# The biaxial strain in the (010) plane at which Sc2AlIn3N6 (P1) attains a specified band gap

At which biaxial strain in the (010) plane does the band gap of Sc2AlIn3N6 (P1) reach 1.693 eV, within 0.004 eV? This is determined here through PBE calculations in Quantum ESPRESSO 7.5. The runs were restricted to -1.5, -0.75, 0, +0.75 and +1.5 %, and no other settings can be evaluated.

The search begins at +1.5 %, which gives 1.574 eV. An extreme setting was used for the first run, and the resulting value fell short of the target. The remaining settings all lie on one side of it. Of these, 0 % came next and gave 1.662 eV. The straight line through the previous two results meets the target at about −0.53 %. Taking the nearest available setting, −0.75 %, the value obtained is 1.683 eV. Moving further in the same direction, the next run is made at −1.5 %, with the result 1.692 eV. This lies within the tolerance, and the search ends here.